### Crystals of four elements screened for a target mean nearest-neighbour distance

Among 14 crystals of four elements, one with a mean nearest-neighbour distance of 2.12 Å to within 0.04 Å was sought. Candidates were calculated one at a time with PBEsol in SIESTA 5.4.2. Below, the candidates are listed together with their mean atomic mass, which is known beforehand.

| candidate | structure | mean atomic mass (u) |
|---|---|---|
| LiZnInS2 | I-4m2 | 50.3 |
| CsLaAsCl | R3m | 95.5 |
| Ba2NbBiO6 | P4/mmm | 67.3 |
| LuAu2B2C | I4/mmm | 100.4 |
| Ba2ZrHfTe6 | P-3m1 | 131.0 |
| Cs2AgBiBr6 | P4/mmm | 106.2 |
| AlIn6As2P5 | I4mm | 72.9 |
| Ca3ZrSn2O9 | Cmmm | 39.5 |
| LiTi2AlO6 | P4/mmm | 22.6 |
| RuPbSO2 | P4/mmm | 74.5 |
| Ga2B3P3N2 | Cm | 29.3 |
| MgZnSn6O8 | P1 | 58.1 |
| GaIn6As2P5 | I4mm | 76.0 |
| Cs2NaYBr6 | Fm-3m | 85.7 |

Among crystals of four elements, a higher mean atomic mass has mostly gone with a larger mean nearest-neighbour distance in earlier results, and the choice of candidates follows this trend. First in line is CsLaAsCl, yielding 3.13 Å. The value lies above the target. The search therefore moves to LiTi2AlO6, whose mean atomic mass of 22.6 u is lower, and obtains 2.02 Å. Next, Ga2B3P3N2 is chosen, since its mean atomic mass of 29.3 u lies nearest to 29.2 u, where a straight line through the last two results meets the target. It gives 1.79 Å. Against the expectation from the mean atomic mass, Ga2B3P3N2 moves the result away from the target, showing that other factors matter as well. Since the value is below the target, the next choice is LiZnInS2, whose mean atomic mass is higher at 50.3 u. The result is 2.58 Å. A linear estimate from the last two results places the target near a mean atomic mass of 38.1 u, so Ca3ZrSn2O9, at 39.5 u the closest among those left, is calculated next. It yields 2.14 Å. Hence this crystal is the one being looked for, and no further candidates need to be examined.